The question is at which pressure the mean nearest-neighbour distance of K4ZnAs2 (R-3m) reaches 2.851 Å, within 0.003 Å. Calculations with PBEsol in GPAW answer it. Only the settings 0, 0.5, 1 and 1.5 GPa are available for runs.

The first setting is 1.5 GPa. It yields 2.834 Å. The current value is too low. It is known that pressure usually brings the atoms closer together. The next setting is chosen on that basis. The run uses 1 GPa. It gives 2.850 Å. This lies within the tolerance. The search ends after two runs.